This search looks for a crystal with a minimum direct gap of 6.497 eV, within 0.200 eV, among 9 crystals that contain lutetium. The minimum direct gap is calculated with HSEsol in the unnamed code, one candidate at a time. Structure relaxation was done in a separate step with PBEsol.

Each candidate's mean atomic mass is available before the search starts. The values are as follows.

| candidate | mean atomic mass (u) |
|---|---|
| Lu4AlGaIn4N10 (Pm) | 69.80 |
| LuAlO3 (R-3c) | 49.99 |
| LuAlBi2O6 (P4/mmm) | 71.59 |
| LaLuY2O6 (P3m1) | 58.77 |
| La2LuAlO6 (P4/mmm) | 57.58 |
| LuScSi2O7 (C2) | 35.28 |
| LuYSi2O7 (C2) | 39.28 |
| LaLu2YO6 (P4/mmm) | 67.38 |
| Li2LuInO4 (I-4m2) | 45.96 |

The choice of candidates is guided by earlier results for crystals that contain lutetium. In these, the minimum direct gap is mostly smaller when the mean atomic mass is higher.

The search starts with LaLuY2O6. The result is 5.680 eV.

The value falls short of the target. A crystal with a lower mean atomic mass is chosen next: La2LuAlO6, at 57.58 u. It gives 2.931 eV.

The result for La2LuAlO6 does not follow the rule of thumb. It lies further from the target. Other factors besides the mean atomic mass matter. Since the value is too low, the next crystal needs a lower mean atomic mass. LuScSi2O7 has a mean atomic mass of 35.28 u. Its calculated value is 6.627 eV.

Its result matches the target of 6.497 eV within the tolerance. This crystal is the one sought.